Which of 11 crystals of space group I-4m2 has a band gap of 0.908 eV, within 0.050 eV? The band gap is calculated with r2SCAN+D3(BJ) in GPAW, one candidate at a time. The table below gives the volume per atom of every candidate, taken from earlier calculations.

```
candidate  volume per atom (Å³)
Ga2TlP3                    22.3
Ga3SbAs2                   24.4
In3As2P                    27.0
Al2GaP3                    20.3
Al3As2P                    21.8
Ga3SbP2                    22.7
Al2BAs2P                   18.8
AlGa2Sb3                   28.5
AlGa2P3                    20.3
AlGa2As2P                  21.8
AlGa2As3                   22.6
```

For crystals of space group I-4m2, earlier results suggest that a larger volume per atom usually comes with a smaller band gap, so the choice follows that trend.

The calculation for In3As2P, the first candidate, gives a band gap of 0.464 eV. The value is too low. Moving to a smaller volume per atom, we calculate Ga3SbAs2, whose volume per atom is 24.4 Å³, and obtain 0.594 eV. This is too low, so a crystal with a smaller volume per atom is taken next: Ga3SbP2, with 22.7 Å³. It gives 0.922 eV. This matches the target of 0.908 eV within the tolerance. The crystal sought has been found.